For MgS (rock salt), which biaxial strain in the (001) plane gives a strain normal to the plane of -0.98 %, within 0.10 %? Each run is a PBEsol calculation in VASP. Only the following settings are available: -2, -1, +1 and +2 %.

First run: -2 %, giving 1.11 %. Because a crystal that is stretched in a plane usually gets thinner across it and the current value is too high, the next setting to try is -1 %. This yields 0.55 %. From the last two runs, a straight line puts the target at about +1.7 %. At +2 % the value is -1.04 %. This lies within the tolerance. The search ends.

Below is every run from the text above, in the order of calculation.

| strain (%) | normal strain (%) |
|---|---|
| -2 | 1.11 |
| -1 | 0.55 |
| 2 | -1.04 |